The task: find the biaxial strain in the (0001) plane at which Si3N4 (P31c) has a mean nearest-neighbour distance of 1.716 Å, give or take 0.002 Å. Calculations with PBE, run in VASP, will answer it. You cannot pick any value you like here. Runs are possible at -3, -1.5, 0, +1.5 and +3 %, and at no other settings.

To begin, a run at 0 % yields 1.739 Å. So far the value is too high. Since stretching a crystal usually moves its atoms apart, the next setting should lie on the side this points to, so we try −3 %. It gives 1.716 Å. This result is close enough to the target of 1.716 Å, and the search stops here after two runs.